**Locating a wanted density of states near the Fermi level among crystals that contain titanium**

Calculations with PBEsol in VASP 6.6.1 search 11 crystals that contain titanium for a density of states near the Fermi level of 1.01 states/eV per atom, within 0.03 states/eV per atom, one candidate at a time.

The following table reports the volume per atom of each candidate as known from earlier calculations.

```
candidate	volume per atom (Å³)
Ti9Nb (P-6m2)	16.76
HfTiV2Si4 (Pm)	14.26
Ti4C3 (R3m)	11.30
ZrTi2NbSi4 (Pm)	15.38
Ti2SiGe (P2/m)	14.83
TiCo2Ag (Pmm2)	13.13
Sr2TiCrO6 (P4/mmm)	11.37
HfTiWN3 (Imm2)	10.24
Zr2Ti3N5 (C2/m)	10.40
Gd2TiN3 (Immm)	12.81
Ti3Sn (Fm-3m)	17.27
```

For crystals that contain titanium, earlier results link a larger volume per atom to a higher density of states near the Fermi level in most cases, and the search relies on this link. For the first candidate, Ti2SiGe, the calculation gives 0.56 states/eV per atom. Since the value is too low, the search moves to Ti3Sn, whose volume per atom is larger at 17.27 Å³. Its result is 1.02 states/eV per atom. This matches the target of 1.01 states/eV per atom, and the search stops after two runs.